## Identifying a crystal with a specified volume per atom among crystals that contain yttrium

We looked for a volume per atom of 18.76 Å³, within 0.40 Å³, among 9 crystals that contain yttrium. One candidate at a time was calculated with PET-OMat-S in UPET.

Each candidate is listed below with its known mean atomic mass.

```
candidate  structure  mean atomic mass (u)
YScN2          Fd-3m                    40
YSc2Ga3N6         C2                    39
Y3N2            R-3m                    59
YTaPb2O6      P4/mmm                    78
YNb        CsCl type                    91
Y2AlInN4        P3m1                    47
Y2AlGaN4         I-4                    41
YMgPt          P-62m                   103
YAlIn2N4        C2/m                    50
```

In earlier results for crystals that contain yttrium, crystals whose mean atomic mass is higher mostly have a larger volume per atom. We rely on this trend when selecting candidates.

We started with YNb, which gave 23.99 Å³.

To lower the result, the next candidate needed a lower mean atomic mass. Y3N2, with 59 u, gave 18.56 Å³.

It is therefore the crystal that was looked for. The search required two runs.